Calculations with r2SCAN, carried out in VASP, are used to find the biaxial strain in the (001) plane that brings the in-plane stress of Sr2HfRuO6 (P4/mbm) to −5.433 GPa, within 0.800 GPa. Runs exist for -2, -1, +1 and +2 % only.

A first calculation at −1 % returns −3.727 GPa.

The value so far is too high. Since more stretching needs more tensile stress, the next setting is −2 %, on the side this points to. It gives −7.875 GPa.

The target of −5.433 GPa lies between the results for the neighbouring settings −2 % and −1 %, but neither result is within the tolerance. The closest is −1 %, with −3.727 GPa. A straight line between the two results reaches the target at about −1.4 %.